We are looking for a crystal among 9 crystals that contain aluminium whose effective hole mass is 0.192 mₑ, to within 0.009 mₑ. Each candidate is calculated with r2SCAN in GPAW, one after the other. The crystal structures were relaxed beforehand with PBE, a different method from the one used for these values. Earlier calculations already give the band gap for every candidate. These values are collected here.

| candidate | structure | band gap (eV) |
|---|---|---|
| AlGa7As8 | Cm | 0.762 |
| AlGa2As2P | P3m1 | 1.237 |
| YAlN2 | P3m1 | 2.357 |
| AlGa3AsP3 | Cm | 1.765 |
| Al2Ga3InP6 | Pm | 1.809 |
| Al3Ga2InP6 | P31m | 1.883 |
| Al3SbAs2 | P3m1 | 1.069 |
| Al3Sb2As | P3m1 | 0.756 |
| Al3Ga2As3P2 | Imm2 | 1.685 |

Earlier results for crystals that contain aluminium show that those with a larger band gap mostly have a larger effective hole mass. We use this to guide the choice of candidates.

For the first candidate, Al3Ga2As3P2, the result is 0.343 mₑ. That is too high, so the next candidate should have a smaller band gap. We chose AlGa2As2P, whose band gap is 1.237 eV, and it gives 0.188 mₑ. With this value inside the tolerance, the search is complete and this crystal is the answer.